For PbS (rock salt), what share of Pb replaced by Sn gives a volume per atom of 23.8 Å³ within 0.1 Å³? Calculations with LDA, done in CP2K, will tell us. The available settings are 0, 25, 50, 75 and 100 %. Any answer therefore has to be one of these values.

To start, we try 75 %, which gives 23.4 Å³. The result lies below the target, but from a single run the right direction is unknown. A run at 25 % gives 24.1 Å³. A linear estimate from the last two runs puts the target at roughly 46 %. The nearest setting available is 50 %, and the run there yields 23.8 Å³. This result meets the target within the tolerance, so we stopped the search at this point.